Determination of the biaxial strain in the (0001) plane required for a target density in TaWN2 (P3m1)

The biaxial strain in the (0001) plane at which the density of TaWN2 (P3m1) reaches 12.7 g/cm³, within 0.1 g/cm³, was determined from PBE calculations performed with VASP. The available settings are restricted to -1.6, -0.8, 0, +0.8 and +1.6 %.

The first calculation, performed at -0.8 %, yielded 13.1 g/cm³. The value obtained so far was too high. Since stretching a crystal usually lowers its density, the search moved to 0 %, which gave 13.0 g/cm³.

From a straight line through the two most recent points, the target is expected at about +2.40 %. The run at +1.6 %, the nearest available setting, yielded 12.7 g/cm³. Agreement within the tolerance was thereby reached after three runs, and the search was ended.